## Which of the crystals of three elements has the wanted minimum direct gap

The goal is to find, among 10 crystals of three elements, a crystal whose minimum direct gap is 0.9 eV to within 0.2 eV. The minimum direct gap was computed with HSE06@PBE in GPAW, candidate by candidate. The crystal structures were relaxed beforehand with a different method, PBEsol. The table lists the mean atomic mass of each candidate, which was known beforehand:

<table>
<tr><th>candidate</th><th>structure</th><th>mean atomic mass (u)</th></tr>
<tr><td>Zr3HfO8</td><td>Pmmm</td><td>48.3</td></tr>
<tr><td>CdZnS2</td><td>P-4m2</td><td>60.5</td></tr>
<tr><td>NaInF4</td><td>R-3m</td><td>35.6</td></tr>
<tr><td>Na3LiS4</td><td>P-6m2</td><td>25.5</td></tr>
<tr><td>Cd3HgTe4</td><td>P-4m2</td><td>131.0</td></tr>
<tr><td>Ca3In2As4</td><td>Pnnm</td><td>72.2</td></tr>
<tr><td>GaPO4</td><td>C222_1</td><td>27.4</td></tr>
<tr><td>GaAl3As4</td><td>P3m1</td><td>56.3</td></tr>
<tr><td>MgIr2O4</td><td>spinel</td><td>67.5</td></tr>
<tr><td>MgNb2O6</td><td>P2/c</td><td>34.0</td></tr>
</table>

What helps here is that, in earlier results for crystals of three elements, a higher mean atomic mass has mostly come with a smaller minimum direct gap. So the mean atomic mass can guide which one to check.

The first candidate is GaPO4, and its minimum direct gap comes out at 6.5 eV.

Since the result is above the target, I picked a crystal with a higher mean atomic mass, Cd3HgTe4 with 131.0 u, and got 1.0 eV.

This one meets the target of 0.9 eV, so the search ends here after two runs.